### Searching crystals of space group Cm for a target minimum optical phonon frequency

Which of 8 crystals of space group Cm has a minimum optical phonon frequency of 144.49 cm⁻¹, within 4.00 cm⁻¹? We calculated the minimum optical phonon frequency for one candidate at a time with PET-OMAD-S in UPET 0.3.1. The volume per atom of each candidate is already known from earlier calculations:

| candidate | volume per atom (Å³) |
|---|---|
| Ag2HgSnSe3S | 26.410 |
| Zn3CdSe4 | 23.761 |
| Cd5SeS4 | 25.374 |
| Zr3Nb3CN5 | 11.178 |
| HfTaC2 | 11.502 |
| Si9GeC2 | 16.400 |
| Na2MgSnSe3S | 28.630 |
| Y3Sc4N7 | 12.516 |

Among earlier results for crystals of space group Cm, those with a larger volume per atom mostly have a lower minimum optical phonon frequency, which guides the choice here.

The first candidate is Ag2HgSnSe3S, with a minimum optical phonon frequency of 23.15 cm⁻¹.

Below the target, hence a smaller volume per atom: Zr3Nb3CN5, with 11.178 Å³, gives 159.92 cm⁻¹.

Linearly, the target should lie at a volume per atom of about 12.896 Å³. The nearest remaining crystal is Y3Sc4N7 (12.516 Å³), which gives 145.66 cm⁻¹.

This is the crystal sought, so the search ends here.